Which of 13 crystals that contain lithium has a static permittivity of 9.31, within 0.90? Runs with LDA in VASP test one candidate at a time. Earlier calculations give the band gap of each candidate. The table lists them.

\begin{tabular}{lr}
\hline
candidate & band gap (eV) \\
\hline
SrLi2GeS4 (I-42m) & 1.88 \\
Li3N (P6\_3/mmc) & 1.16 \\
NaLi2As (Heusler) & 1.02 \\
LiF (zinc blende) & 7.93 \\
BaLiH3 (cubic perovskite) & 2.13 \\
BaCaLi2H6 (Fm-3m) & 1.64 \\
LiF (rock salt) & 9.70 \\
Li2SiO3 (Cmc2\_1) & 5.38 \\
KLi2BN2 (I4/mmm) & 3.47 \\
Li2ICl (R-3m) & 3.15 \\
Li3PS4 (I-42m) & 2.72 \\
Li2MoSnO6 (R-3) & 2.44 \\
Li2TeO3 (Cc) & 2.62 \\
\hline
\end{tabular}

Earlier results for crystals that contain lithium show a trend. Those with a larger band gap mostly have a lower static permittivity. This guides the choice of candidates. First candidate: Li3PS4. Its static permittivity comes out at 6.80. The result is too low. Next is a crystal with a smaller band gap: Li2MoSnO6, with 2.44 eV. It gives 27.93. Too high. So the next candidate has a larger band gap. This is Li2TeO3, at 2.62 eV. Result: 10.13. This is the crystal we were looking for. No further candidate is needed.